Target in-plane stress of Al2CuAg (P2/m): scan over biaxial strain in the (001) plane

This search looked for the biaxial strain in the (001) plane at which Al2CuAg (P2/m) had an in-plane stress of -2.303 GPa, within 0.300 GPa. All runs used r2SCAN in the unnamed plane-wave code. Runs were limited to -2.4, -1.2, +1.2 and +2.4 %, and the answer was sought among these settings only.

At -1.2 %, the first calculation gave -1.706 GPa. The value at that point was too high. Since more stretching needs more tensile stress, the next run used -2.4 %, which gave -3.128 GPa. We found no available setting that gave -2.303 GPa within the tolerance. The target fell between the results of the adjacent settings -2.4 % and -1.2 %, with -1.2 % the closer at -1.706 GPa. A linear estimate put the crossing near -1.7 %.